**Finding the biaxial strain in the (11-20) plane that gives ZrB2 (P6/mmm) a chosen volume per atom**

For ZrB2 (P6/mmm), the task is to find the biaxial strain in the (11-20) plane at which the volume per atom equals 9.93 Å³ to within 0.02 Å³. The runs below are PBE calculations done in CP2K 2026.2. The runs can only be made at the following settings: -2.4, -1.6, -0.8 and 0 %.

We start at 0 %. This gives 10.35 Å³.

We know that stretching a crystal usually gives it more volume. With the current value too high, this points to −1.6 % as the next setting, which gives 10.07 Å³.

From the last two runs, a linear estimate gives about −2.40 %. The run at −2.4 %, the nearest setting available, yields 9.94 Å³.

Since this is close enough to 9.93 Å³, the search is complete.